Which of 13 crystals that contain gallium has an effective hole mass of 2.00 mₑ, to within 0.07 mₑ? To answer this, the effective hole mass is calculated candidate by candidate with mBJ, using VASP. Before these calculations, the crystal structures had been relaxed with r2SCAN. Values of the minimum direct gap from earlier calculations are available for all candidates and are listed below.

| candidate | minimum direct gap (eV) |
|---|---|
| Ga4Cl7 (R-3m) | 3.70 |
| Al2GaSb2As (Imm2) | 1.25 |
| GaIn4Sb5 (I-4) | 0.37 |
| Ga2BSbAs2 (P3m1) | 1.34 |
| AlGa4InN6 (P3m1) | 1.88 |
| GaIn5As6 (P31m) | 0.66 |
| MgZn2GaInO6 (Pm) | 2.39 |
| YScGaN3 (P3m1) | 2.63 |
| Al2GaB2As5 (Imm2) | 1.02 |
| Al4GaAs5 (Cm) | 2.54 |
| GaInS2 (I222) | 0.60 |
| YAlGa2N4 (I-4) | 3.74 |
| Ga2CdSe4 (I-4) | 2.55 |

The choice of candidate follows a trend seen in earlier results for crystals that contain gallium: where the minimum direct gap is larger, the effective hole mass is mostly larger as well. The search starts with GaIn4Sb5, whose effective hole mass is calculated to be 0.06 mₑ. Because the last result is too low, we move to Ga2CdSe4, whose minimum direct gap of 2.55 eV is larger. The calculation yields 0.50 mₑ. This is too low, so the next candidate should have a larger minimum direct gap. We choose YAlGa2N4, whose minimum direct gap is 3.74 eV, and obtain 1.96 mₑ. The crystal therefore matches the target within the tolerance and is the one the search was looking for.